Which strain along [11-20] under uniaxial stress puts the minimum direct gap of GaP (wurtzite) where I want it

I am searching for the strain along [11-20] under uniaxial stress that brings the minimum direct gap of GaP (wurtzite) to 2.70 eV, within 0.02 eV. Each run is a PBE0@PBE calculation in GPAW. Geometries: relaxed earlier with PBEsol, then kept fixed for these calculations. My runs have to be done at one of 0, +0.8, +1.6 and +2.4 %.

Starting at 0 %, I get 2.83 eV.

My starting point was already at the end of the range, and the result there was too high. That leaves only one direction to go, so the next run was +0.8 %, which gave 2.74 eV.

Right direction, not far enough. Next is +2.4 %, further on, which gives 2.55 eV.

The target lies between the results at +0.8 % and +2.4 %, so I tried +1.6 %, which lies between them. It gives 2.64 eV.

No setting hits the target. +0.8 % and +1.6 % are neighbours, and 2.70 eV lies between their results, but neither is within tolerance. The closest is +0.8 % with 2.74 eV. A straight line between the two reaches 2.70 eV at about +1.12 %.